# Finding the strain along [1-100] under uniaxial stress at which NbMoS4 (P-6m2) reaches a target uniaxial stress

Calculations with PBE+D3(BJ) in VASP were used to determine the strain along [1-100] under uniaxial stress at which NbMoS4 (P-6m2) attains a uniaxial stress of 0.8 GPa, within 0.2 GPa. Within this study, runs can be made at -1, -0.5, +0.5 and +1 % and at no other setting.

We started at -1 %, which gives -2.0 GPa. At this stage the result was too low. It is known that more stretching needs more tensile stress, so -0.5 % was chosen next, giving -1.0 GPa. The linear estimate from the last two runs is about +0.40 %. Choosing the nearest setting, +0.5 %, gives 0.9 GPa. Since this result is within the tolerance, no further runs were needed. In total, the search took three runs.

In the following table, the runs are collected in the order in which they were carried out.

```
strain (%),uniaxial stress (GPa)
-1,-2.0
-0.5,-1.0
0.5,0.9
```